Which of 12 crystals of space group R-3m that contain carbon has a density of 5.5 g/cm³, within 0.3 g/cm³? Candidates are calculated one after another with PET-MAD-S 1.6 in UPET. Each candidate's mean atomic mass, known beforehand, is given in the following table.

```json
[
  {"candidate": "Ti2SiC", "mean atomic mass (u)": 34.0},
  {"candidate": "Ti2CN", "mean atomic mass (u)": 30.4},
  {"candidate": "Hf2Ti3C5", "mean atomic mass (u)": 56.1},
  {"candidate": "TaSiC2", "mean atomic mass (u)": 58.3},
  {"candidate": "Ti4MoC5", "mean atomic mass (u)": 34.7},
  {"candidate": "Ta4Nb3C7", "mean atomic mass (u)": 77.6},
  {"candidate": "Ta2Nb2MoC5", "mean atomic mass (u)": 70.4},
  {"candidate": "Hf2CN", "mean atomic mass (u)": 95.7},
  {"candidate": "Zr2Hf2CN3", "mean atomic mass (u)": 74.2},
  {"candidate": "Ge2C3", "mean atomic mass (u)": 36.3},
  {"candidate": "TaMoC2", "mean atomic mass (u)": 75.2},
  {"candidate": "Zr2CN", "mean atomic mass (u)": 52.1}
]
```

For crystals of space group R-3m that contain carbon, earlier results show that the density is mostly higher where the mean atomic mass is higher. This rule guides which candidate comes next.

1. A first calculation, for Ti2CN, yields 5.1 g/cm³.
2. With the result too low, Ti2SiC is chosen for its higher mean atomic mass of 34.0 u. It returns 4.3 g/cm³.
3. The rule of thumb fails for Ti2SiC, whose result moved away from the target. The search continues with this in mind, as mean atomic mass is not all that matters. Since the result falls short of the target, Ge2C3 follows, its mean atomic mass being higher at 36.3 u. The result is 5.6 g/cm³.

The search ends here, since this crystal meets the target of 5.5 g/cm³.